Here we search 11 crystals that contain sulfur for one whose mean nearest-neighbour distance comes to 2.114 Å within 0.020 Å. Calculations with SevenNet-l3i5+D3(BJ) in SevenNet are run for one candidate at a time. Here are the candidates with their mean atomic mass, which is known in advance.

```
candidate          mean atomic mass (u)
Si2CSO (Cc)                        23.2
Mg5TeSe3S (Imm2)                   51.8
Mg4Cd3Se3S4 (R3m)                  57.1
In6TeSe4S (Cm)                     97.0
SiPbS4 (P-4m2)                     60.6
W2TeSe2S (P3m1)                   114.2
Sn2SeS3 (P3m1)                     68.8
ZrHf3S8 (C2/m)                     73.6
Li2LuBiS4 (C2/m)                   65.8
S3Cl2 (P2_1/c)                     33.4
W2Se3S (P3m1)                     106.1
```

For crystals that contain sulfur, earlier results show that the mean atomic mass and the mean nearest-neighbour distance mostly rise together, so that a higher mean atomic mass goes with a larger mean nearest-neighbour distance. We used this trend to pick the next candidate.

We begin the search with W2Se3S and obtain a mean nearest-neighbour distance of 2.497 Å. Since we are above the target, we look for a lower mean atomic mass. For Li2LuBiS4 it is 65.8 u, and the result is 2.644 Å. With Li2LuBiS4, the value went the wrong way, contrary to what the rule of thumb suggests. Evidently the mean atomic mass alone does not decide the outcome. We carry on. We need to bring the value down, so the next crystal should have a lower mean atomic mass. We pick Si2CSO (23.2 u) and get 1.793 Å. The last two results define a straight line, which meets the target at a mean atomic mass of about 39.3 u. Of the remaining candidates, S3Cl2 with 33.4 u is nearest to this, and it gives 2.112 Å. That matches the target of 2.114 Å, and so this crystal is the one sought. The search took four runs in total.